Which of 9 crystals of space group P-4m2 that contain nitrogen has an elastic constant C13 of 98.53 GPa, within 4.00 GPa? We answer this by calculating candidates one by one with MACE-MPA-0 in MACE.

We begin from the mean nearest-neighbour distance of each candidate, known from earlier calculations and shown in the table below.

```
candidate	mean nearest-neighbour distance (Å)
Ga3BP2N2	2.0088
Sc2AlInN4	2.0492
Al3BP2N2	1.9658
Pt2IN	2.2261
RbScNiN2	2.2739
Al2PN	2.0494
RbAlCuN2	2.1924
In2PN	2.3081
Ga2PN	2.1301
```

Since earlier results for crystals of space group P-4m2 that contain nitrogen show that a larger mean nearest-neighbour distance mostly goes with a lower elastic constant C13, this trend serves as a guide in the search.

For In2PN, the first candidate, the result is 64.64 GPa. This is too low, so we turn to a crystal with a smaller mean nearest-neighbour distance: RbAlCuN2, with 2.1924 Å. It gives 23.43 GPa. With RbAlCuN2 the result moved away from the target, so the mean nearest-neighbour distance does not account for everything. Since the result is too low, we move to Al3BP2N2, whose mean nearest-neighbour distance of 1.9658 Å is smaller. Its result is 100.38 GPa. This crystal is the one we were looking for, found after three runs.